The aim is to identify, among 10 strontium vacancies, a crystal with a defect formation energy within 0.30 eV of 6.26 eV. The defect formation energy is obtained with r2SCAN in the unnamed code for a single candidate at a time.

Previous calculations have established the outward shift of the neighbours of all candidates. The values are collected in the table that follows.

```
candidate  crystal structure                                                                  defect  mean outward shift of neighbours (Å)
SrCd2Sb2               P-3m1                                            Sr vacancy, cell of 44 atoms                                −0.068
SrAlGeH                 P3m1                                            Sr vacancy, cell of 35 atoms                                 0.010
Sr2TiO4                 Immm  Sr vacancy, −0.75% biaxial strain in the (100) plane, cell of 34 atoms                                 0.121
SrMoO4                I4_1/a                                            Sr vacancy, cell of 23 atoms                                 0.112
SrCu2Sb2              P4/nmm                                            Sr vacancy, cell of 29 atoms                                −0.021
Sr3GeO5                P-43m                                            Sr vacancy, cell of 35 atoms                                 0.245
SrNi2Ge             P6_3/mmc                                            Sr vacancy, cell of 31 atoms                                 0.000
SrAlGe                 P-6m2                                            Sr vacancy, cell of 23 atoms                                −0.155
Sr4SnO6                 R-3c                              Sr vacancy (6-fold site), cell of 43 atoms                                 0.093
SrHfO3                  Pnma                                            Sr vacancy, cell of 39 atoms                                 0.192
```

Earlier results for strontium vacancies show that those with a larger outward shift of the neighbours mostly have a higher defect formation energy. This guides the choice of candidates. The search begins with the Sr vacancy in Sr2TiO4. Its defect formation energy is calculated to be 8.99 eV. This is too high, so a crystal with a smaller outward shift of the neighbours is taken next: the Sr vacancy in SrAlGeH, whose outward shift of the neighbours is 0.010 Å. It gives 4.77 eV. According to a linear estimate, an outward shift of the neighbours of approximately 0.049 Å should meet the target. The nearest of the remaining crystals is the Sr vacancy in Sr4SnO6, whose outward shift of the neighbours is 0.093 Å, and the calculation gives 7.76 eV. The search is concluded with a negative result. According to the results so far and the rule applied, the outward shift of the neighbours of the sought crystal ought to lie in the interval from 0.010 Å to 0.093 Å. Every untried candidate lies outside it. The closest value recorded is 4.77 eV, for the Sr vacancy in SrAlGeH.